**Target Debye temperature for YN (rock salt): search over share of Y replaced by Lu**

The search looks for the share of Y replaced by Lu that brings the Debye temperature of YN (rock salt) to 610.2 K within 6.0 K, using PET-MAD-S 1.6 calculations in UPET 0.3.1. The available settings are 0, 25, 50 and 100 %. Runs at other settings are not possible.

Run 1 at 25 %: 567.2 K. The value is too low. With only one run the direction is unknown, so the next run probes 100 % and gives 493.1 K. Wrong direction. Switching to the other side, the run at 0 % gives 610.3 K. The tolerance is met, which completes the search after three runs. Interpolation between the runs puts an exact 610.2 K at about 0.1 %.